Which of 15 crystals that contain hafnium has a maximum zone-centre phonon frequency without LO shift of 1406.49 cm⁻¹, within 20.00 cm⁻¹? Candidates are calculated one at a time with r2SCAN in the unnamed plane-wave code.

Each candidate's volume per atom, as obtained in earlier calculations, is given here.

```
candidate     structure  volume per atom (Å³)
Hf2TiC3          I4/mmm                 11.79
HfTa3C4          I4/mmm                 11.39
HfCd2O4            Pbam                 12.93
HfVN2              Pmmn                 10.07
HfH2             I4/mmm                  8.62
CaMgHf2P4        P4/mmm                 19.32
KLaHf2Se6        P4/mmm                 27.80
Zr2HfTiO8          C222                 13.52
Sr2HfSiO6         Fm-3m                 11.59
HfC           rock salt                 12.49
HfRhSb     half-Heusler                 20.50
ZrHf2C2N           P3m1                 12.39
HfSi4C5             I-4                 11.33
HfVWC2              R3m                 12.01
ZrHfGe2O8          Pmmm                 11.17
```

In earlier results on crystals that contain hafnium, volumes per atom and maximum zone-centre phonon frequencies without LO shift mostly move in opposite directions, a larger volume per atom going with a lower maximum zone-centre phonon frequency without LO shift. The search relies on this.

First, HfRhSb is calculated. Its maximum zone-centre phonon frequency without LO shift is 201.58 cm⁻¹. Since the value is too low, the next candidate is HfH2, whose volume per atom is smaller (8.62 Å³). Result: 1412.42 cm⁻¹. With this crystal the target 1406.49 cm⁻¹ is met, and the search ends after two runs.